To find the biaxial strain in the (001) plane at which Zr3HfO8 (Amm2) had a band gap of 3.829 eV, within 0.020 eV, a series of PBE calculations was run in GPAW. Runs were possible at -0.75, 0, +0.75 and +1.5 % and at no intermediate or further settings.

Starting at -0.75 %, the first result was 4.185 eV. At the outermost setting the value was too high. This left the settings on one side only, and of these 0 % was taken next. It gave 4.123 eV.

The change had been in the right direction but too small, so +1.5 % was tried next and gave 3.834 eV. Since this fell within the tolerance, the search stopped after three runs.